### Tuning the in-plane stress of Ti2Al3Ru3 (P-4m2) by biaxial strain in the (100) plane

Goal: an in-plane stress of -2.3 GPa (within 0.2 GPa) for Ti2Al3Ru3 (P-4m2), reached by changing the biaxial strain in the (100) plane. Calculations were done with PBE in VASP. The possible settings were -1.6, -0.8, +0.8 and +1.6 %, and runs were restricted to these.

The search began at -0.8 %. The result was -1.1 GPa. Because more stretching needs more tensile stress and the last result was too high, the next setting followed directly: -1.6 %. Its run gave -2.3 GPa. With that, the target was met and the search was closed.